### Searching among crystals that contain yttrium for a crystal with a target mean nearest-neighbour distance

Target: a mean nearest-neighbour distance of 2.177 Å, within 0.040 Å, among 15 crystals that contain yttrium. Method: AM05 in SIESTA, one candidate per run.

As a guide, the mean atomic mass of each candidate, already known, is listed in the following table.

```
candidate   structure  mean atomic mass (u)
La2YScO6           R3                 50.77
YScInN3          P3m1                 48.45
YS          rock salt                 60.48
YCdAu2        Heusler                148.81
Y2Sc2InN5         R3m                 45.26
YAlO3             R-3                 32.78
CsYCdSe3         Cmcm                 95.19
YAlN2            P3m1                 35.98
Y2CdSiO6          R-3                 41.43
YSc3GaInN6         Cm                 41.03
Y2Hf2O7          C2/m                 58.80
Y2TaNbO8         Immm                 48.30
YCuO2        P6_3/mmc                 46.11
BaYO3            Imma                 54.85
YAs         rock salt                 81.91
```

A guide for the search comes from earlier results for crystals that contain yttrium. Within this group, a higher mean atomic mass mostly goes with a larger mean nearest-neighbour distance.

Candidate 1 is YAlN2, giving 2.006 Å.

The value is too low. We move to a higher mean atomic mass and take La2YScO6 (50.77 u), which gives 2.177 Å.

This crystal is the one that was looked for, so the search ends here.